### Searching crystals that contain gallium for a target density

This search asks which of 11 crystals that contain gallium has a density of 5.554 g/cm³ to within 0.100 g/cm³. Candidates are calculated one by one with PET-OMAD-S, using UPET.

For guidance, the table below gives the known mean atomic mass of each candidate.

```
candidate	structure	mean atomic mass (u)
Al2Ga	C2/c	41.23
Ti2GaSi	P6_3/mmc	48.39
Y2GaSn2Bi	Amm2	115.66
Ga5InAs3P3	Cm	65.09
TiGa3N4	Pm-3m	39.13
GaSi	rock salt	48.90
Al4GaSb4As	Cm	73.96
AlGa2BP4	P3m1	37.64
GaIn3SbAs3	Pm	95.09
AlGaIn2Te4	I222	104.59
Al3Ga3InSb7	Cm	89.80
```

Earlier results for crystals that contain gallium show that those with a higher mean atomic mass mostly have a higher density. This guides the choice of candidates.

1. The search begins with AlGa2BP4. Its calculated density is 3.483 g/cm³.
2. The result is below the target. Next is Al3Ga3InSb7, with a higher mean atomic mass of 89.80 u, which gives 5.039 g/cm³.
3. A linear estimate from the last two results places the target near a mean atomic mass of 107.06 u. The closest remaining candidate is AlGaIn2Te4, with 104.59 u. It gives 6.147 g/cm³.
4. A straight line through the last two points reaches the target at a mean atomic mass near 96.67 u. The best match left is GaIn3SbAs3, with a mean atomic mass of 95.09 u, which gives 5.580 g/cm³.

The search ends here, since this crystal is the one sought.